At which strain along [010] under uniaxial stress does the band gap of ZrSnSe2S2 (C2) come to 1.05 eV, within 0.01 eV? Calculations with PBE in VASP are used to answer this. The available settings are limited to -3, -1.5, 0, +1.5 and +3 %.

The first run, at +1.5 %, gives 1.00 eV. Too low so far. To find out which way to go, a second run is made at −1.5 %, with the result 1.05 eV. The value falls inside the tolerance, which ends the search.